# Search over strain along [100] under uniaxial stress for a chosen volume per atom of Tl2ICl (Amm2)

For Tl2ICl (Amm2), the strain along [100] under uniaxial stress that gives a volume per atom of 33.57 Å³, within 0.02 Å³, is sought with PBEsol calculations in VASP. Available settings for runs: -4.5, -3, -1.5 and 0 %, and none in between.

The search starts at 0 % and gets 33.92 Å³. Because stretching a crystal usually gives it more volume, a value that is too high points to −3 %. That setting gives 33.68 Å³. A linear estimate from the last two runs puts the target near −4.4 %. The closest setting, −4.5 %, yields 33.57 Å³. That is close enough to 33.57 Å³, within tolerance, so no further run is made.